The task is to find which of 10 crystals of space group Immm has a transverse speed of sound of 2.6 km/s, within 0.1 km/s. The transverse speed of sound is calculated for one candidate at a time with PET-MAD-S 1.6 in UPET.

Earlier calculations provide the volume per atom for every candidate, as given in the following table.

| candidate | volume per atom (Å³) |
|---|---|
| Sc2InN3 | 11.77 |
| Ga2InN3 | 10.49 |
| Hf2TaC3 | 11.95 |
| AlRu3 | 13.51 |
| YSc4N5 | 11.97 |
| VPt2 | 14.42 |
| Na9SbP2 | 22.39 |
| MgTiB4 | 8.96 |
| W3MoSi8 | 13.31 |
| Al2InN3 | 9.75 |

In earlier work on crystals of space group Immm, crystals with a larger volume per atom have mostly shown a lower transverse speed of sound. The next candidate is chosen with this in mind. First, MgTiB4 was calculated, giving 6.5 km/s. As the value is too high, the search moved to a larger volume per atom, choosing Na9SbP2 (22.39 Å³). The calculation gave 2.6 km/s. This identifies the crystal in question, and no further candidates were examined.